For Ge11Sn5 (Pm), the volume per atom depends on the biaxial strain in the (001) plane. The aim is to find the setting that gives 26.25 Å³ within a tolerance of 0.06 Å³, and PBEsol calculations in VASP 6.6.1 are used for this. Only a limited set of settings is available for the calculations, namely -0.8, 0, +0.8 and +1.6 %.

A first run is made at 0 %, and a value of 26.37 Å³ is obtained.

It is known that stretching a crystal usually gives it more volume. With the current value too high, the setting is therefore moved to -0.8 %, and 26.06 Å³ is obtained. The target of 26.25 Å³ cannot be met with the available settings. It falls between the results for the adjacent settings -0.8 % and 0 %, neither of which is close enough. The setting 0 % is the nearest, with 26.37 Å³. By straight-line interpolation, the target would be reached at about -0.31 %.